The question addressed here is what pressure gives Nb (bcc) a lattice parameter a of 3.22 Å, to within 0.01 Å. Each step is a calculation with r2SCAN, carried out in VASP. The available settings are limited to 0, 5, 10 and 15 GPa.

Run 1 is at 0 GPa and gives 3.30 Å. The value so far is too high. Since pressure usually shortens the lattice parameters, the next run used 10 GPa, which gave 3.25 Å.

The last two runs, joined by a straight line, point to about 16.0 GPa. Taking the nearest available setting, 15 GPa, gives 3.22 Å. That lies close enough to 3.22 Å, and the search stops after three runs.